Among 10 crystals that contain caesium, which one has a band gap of 6.062 eV, within 0.200 eV? I find out with HSE06@PBE calculations in GPAW, one crystal at a time. For the structures themselves I relied on a prior relaxation with PBEsol.

The following table gives the known mean atomic mass of every candidate.

| candidate | structure | mean atomic mass (u) |
|---|---|---|
| CsRb2I3 | P-3m1 | 114.09 |
| Cs3RbI4 | Im-3m | 123.97 |
| Cs2SiI3Cl3 | R3m | 86.77 |
| CsRbNaYCl6 | F-43m | 54.30 |
| Cs3TaNb2O9 | P4mm | 60.63 |
| CsKF2 | P4/mmm | 52.50 |
| CsKS | half-Heusler | 68.02 |
| CsRbPt3S4 | Fmm2 | 103.54 |
| CsAgPb2Br6 | P4/mmm | 113.46 |
| Cs2NaF3 | P-3m1 | 57.63 |

I choose the candidates using a trend from earlier results: among crystals that contain caesium, the band gap is mostly smaller where the mean atomic mass is higher.

Starting with CsAgPb2Br6, I find 1.676 eV.

The result is below the target. I therefore choose Cs2NaF3, with a lower mean atomic mass of 57.63 u, and get 7.639 eV.

The last two results, joined by a straight line, point to a mean atomic mass of about 72.40 u. I pick CsKS, the nearest remaining candidate with 68.02 u, which gives 3.020 eV.

I draw a straight line through the last two points and read off a mean atomic mass of about 61.18 u. Among those left, Cs3TaNb2O9 (60.63 u) is nearest, and I get 3.552 eV.

At this point I have to report that the search found nothing. From the rule I followed and the results collected, the mean atomic mass of the wanted crystal should lie between 57.63 u and 60.63 u. No candidate still on my list has a mean atomic mass in that range. For comparison, the closest result was Cs2NaF3's, 7.639 eV.